**Crystals that contain cadmium screened for a target transverse speed of sound**

The task is to find, among 12 crystals that contain cadmium, a crystal with a transverse speed of sound of 2.329 km/s, within 0.040 km/s. Candidates are calculated one after another with PBE+D3 in SIESTA 5.4.2. The mean nearest-neighbour distance of each candidate is known from earlier calculations and is listed in the following table.

```
candidate	mean nearest-neighbour distance (Å)
Mg2CdHg2S5 (I-4m2)	2.5029
CdSnO3 (R32)	2.1495
HgCdTe2 (P-4m2)	2.8150
Na6CdI8 (Fm-3m)	3.1224
Ga2CdS4 (I-4)	2.3523
Cd2SeS (R3m)	2.5696
CdSe (wurtzite)	2.6537
ZnCdSeS (P3m1)	2.4446
CdTe (zinc blende)	2.8409
CdHgS2 (P-4m2)	2.5305
CdS (wurtzite)	2.5422
Zn3CdSe4 (P3m1)	2.4933
```

Among crystals that contain cadmium, a larger mean nearest-neighbour distance has mostly been found together with a lower transverse speed of sound in earlier results. The search makes use of this.

1. Starting with CdSnO3, the transverse speed of sound is found to be 2.684 km/s.
2. This is too high, so a crystal with a larger mean nearest-neighbour distance is chosen next: Ga2CdS4, with a mean nearest-neighbour distance of 2.3523 Å. It gives 2.352 km/s.

This crystal is therefore the one that was sought, and the search ends here.